## Biaxial strain in the (001) plane and the band gap of Mo4Se3S5 (Pm)

Calculations with HSE06@PBE in GPAW show at which biaxial strain in the (001) plane the band gap of Mo4Se3S5 (Pm) comes to 1.29 eV, within 0.01 eV. Before these calculations, the structures were relaxed with a different method, PBE+D3(BJ). The available settings are -2.4, -1.6, -0.8 and 0 %. No others can be used.

First, a run at 0 %. It gives 1.20 eV. The search started from an extreme setting. That run gave a value that was too low. All remaining settings therefore lie on one side. The next choice was -1.6 %, which gave 1.25 eV. Drawing a straight line through the last two results gives about -2.88 %. The run at -2.4 %, the nearest setting, yields 1.29 eV. This is within the tolerance, and the search ends.